In this example we had 12 crystals that contain zirconium and wanted to find one with a formation energy of -0.3859 eV/atom, within 0.0900 eV/atom. We calculated the formation energy with PBEsol in GPAW, one candidate at a time.

We began by looking up the mean nearest-neighbour distance of each candidate, which earlier calculations had already provided. These values are collected here.

```json
[
  {"candidate": "SrZrN2", "structure": "R-3m", "mean nearest-neighbour distance (Å)": 2.3494},
  {"candidate": "ZrHfInC", "structure": "P-6m2", "mean nearest-neighbour distance (Å)": 2.4798},
  {"candidate": "ZrZnSi", "structure": "P-62m", "mean nearest-neighbour distance (Å)": 2.5599},
  {"candidate": "ZrV2IrSi4", "structure": "Pm", "mean nearest-neighbour distance (Å)": 2.4591},
  {"candidate": "ZrTa3Si4", "structure": "Pmm2", "mean nearest-neighbour distance (Å)": 2.6482},
  {"candidate": "ZrHf2TiO8", "structure": "P2/m", "mean nearest-neighbour distance (Å)": 2.0315},
  {"candidate": "Zr3TiSi4", "structure": "Pm", "mean nearest-neighbour distance (Å)": 2.5599},
  {"candidate": "ZrNF", "structure": "half-Heusler", "mean nearest-neighbour distance (Å)": 2.2227},
  {"candidate": "ZrTiSi2", "structure": "P2/m", "mean nearest-neighbour distance (Å)": 2.6197},
  {"candidate": "Zr2TiN3", "structure": "P-3m1", "mean nearest-neighbour distance (Å)": 2.2050},
  {"candidate": "ZrCu2PbTe4", "structure": "Pm", "mean nearest-neighbour distance (Å)": 2.6437},
  {"candidate": "Mg2ZrSiO6", "structure": "Pmm2", "mean nearest-neighbour distance (Å)": 1.8491}
]
```

Among crystals that contain zirconium, a larger mean nearest-neighbour distance had mostly gone together with a higher formation energy in earlier results. This pattern helped us decide which candidate to try.

The first candidate was Mg2ZrSiO6, and its formation energy came out as -2.6768 eV/atom. We were below the target. Following the rule of thumb, we tried ZrV2IrSi4, whose mean nearest-neighbour distance of 2.4591 Å is larger. The result was -0.5054 eV/atom. A straight line through the last two results gave about 2.4927 Å for the mean nearest-neighbour distance we needed. The closest candidate still available was ZrHfInC, at 2.4798 Å, and it gave -0.7910 eV/atom. With ZrHfInC the value went the wrong way, even though the rule of thumb said otherwise. The mean nearest-neighbour distance was clearly not the only factor. We kept searching. Since the value was too low, the next candidate needed a larger mean nearest-neighbour distance. We took ZrZnSi (2.5599 Å), which gave -0.5921 eV/atom. Using a linear estimate from the last two results, we expected the target at a mean nearest-neighbour distance of about 2.6429 Å. Among the remaining candidates, ZrCu2PbTe4 was nearest, at 2.6437 Å. It gave -0.3734 eV/atom. This was the crystal we had been looking for, so the search stopped here.